This part asks at which biaxial strain in the (10-10) plane the strain normal to the plane of Ga6As5P (P3m1) comes to -1.129 %, with a tolerance of 0.100 %. To answer this, calculations were run with r2SCAN in VASP. Only a fixed set of settings is available for the runs, namely -2.4, -1.2, +1.2 and +2.4 %.

The search starts at -1.2 %, where the result is 0.647 %.

At this stage the value is too high. Since a crystal that is stretched in a plane usually gets thinner across it, the search moved to +1.2 %, and the calculation there gave -0.602 %.

Drawing a straight line through the last two results puts the target at about +2.2 %. The closest available setting is +2.4 %, and there the value is -1.167 %.

This result is close enough to the target of -1.129 %, and the search stops after three runs.